### Locating the biaxial strain in the (001) plane at which Mg3BN3 (P4/mmm) reaches a target volume per atom

Mg3BN3 (P4/mmm): the biaxial strain in the (001) plane is sought at which the volume per atom equals 10.52 Å³ within 0.03 Å³. Runs use LDA in SIESTA 5.4.2. Runs are available only at -3, -2, -1 and 0 %.

First run, at -1 %: 10.34 Å³. The value is too low. Since stretching a crystal usually gives it more volume, the next setting is 0 %, which gives 10.51 Å³. The run at 0 % meets the target of 10.52 Å³ with 10.51 Å³, after two runs.